Calculations with r2SCAN in the unnamed code were used to find the biaxial strain in the (001) plane that brings the minimum direct gap of KY2CuS4 (Cmcm) to 1.31 eV within 0.01 eV. The structures used in these calculations had previously been relaxed with PBEsol. Calculations are available only at -1, -0.5, 0, +0.5 and +1 %.

The first run, at 0 %, gives 1.25 eV.

This is below the target. A single run does not show which direction to take, so a second run was made at +1 %, giving 1.31 eV. The deviation from the target of 1.31 eV is within the tolerance, and the search ends after two runs.